Which of these 16 crystals that contain silicon has a density of 5.542 g/cm³, within 0.300 g/cm³? We calculate the density one candidate at a time with r2SCAN in the unnamed plane-wave code. The mean atomic mass is already known for every candidate and is listed below.

```json
[
  {"candidate": "Si5Ge5C2", "structure": "P3m1", "mean atomic mass (u)": 44},
  {"candidate": "Si4Ge3Sn", "structure": "Pm-3m", "mean atomic mass (u)": 56},
  {"candidate": "HfTiSi", "structure": "P-62m", "mean atomic mass (u)": 85},
  {"candidate": "Si3Sn", "structure": "C2/m", "mean atomic mass (u)": 51},
  {"candidate": "NiRu3Si8", "structure": "Pm-3m", "mean atomic mass (u)": 49},
  {"candidate": "Au2HgSiSe4", "structure": "I-42m", "mean atomic mass (u)": 117},
  {"candidate": "ZrWSi2Ge2", "structure": "Amm2", "mean atomic mass (u)": 79},
  {"candidate": "LiCoIrSi", "structure": "R-3m", "mean atomic mass (u)": 72},
  {"candidate": "Si8Ge3Sn", "structure": "Cm", "mean atomic mass (u)": 47},
  {"candidate": "SiPb", "structure": "NiAs type", "mean atomic mass (u)": 118},
  {"candidate": "TaSiC2", "structure": "P3m1", "mean atomic mass (u)": 58},
  {"candidate": "Ti3TaSi8", "structure": "Cm", "mean atomic mass (u)": 46},
  {"candidate": "Ca3SiS", "structure": "Imma", "mean atomic mass (u)": 36},
  {"candidate": "Y2NiSiS6", "structure": "P4/mmm", "mean atomic mass (u)": 46},
  {"candidate": "Ta2SiGe", "structure": "Pmm2", "mean atomic mass (u)": 116},
  {"candidate": "Mg2SiSnO6", "structure": "R3", "mean atomic mass (u)": 29}
]
```

Previous calculations on crystals that contain silicon show a pattern: where the mean atomic mass is higher, the density is mostly higher as well. This steers our choice.

Our first calculation, for LiCoIrSi, gives 10.751 g/cm³.

The value is too high, so we went for Mg2SiSnO6, which has a lower mean atomic mass of 29 u. It gives 4.865 g/cm³.

A straight line through the last two results puts the target at a mean atomic mass of about 34 u. Of the candidates left, Ca3SiS comes closest, with 36 u, and it gives 2.113 g/cm³.

The rule of thumb did not hold for Ca3SiS, whose result is further from the target. Other factors besides the mean atomic mass play a part, so we keep going. Since we fell short, the next candidate is TaSiC2, whose mean atomic mass is higher at 58 u. It comes out at 7.897 g/cm³.

From the last two points, a straight line suggests a mean atomic mass of about 49 u. We picked NiRu3Si8, the closest remaining candidate at 49 u, and got 5.653 g/cm³.

With that, we have found the crystal we wanted, and no further candidates need checking.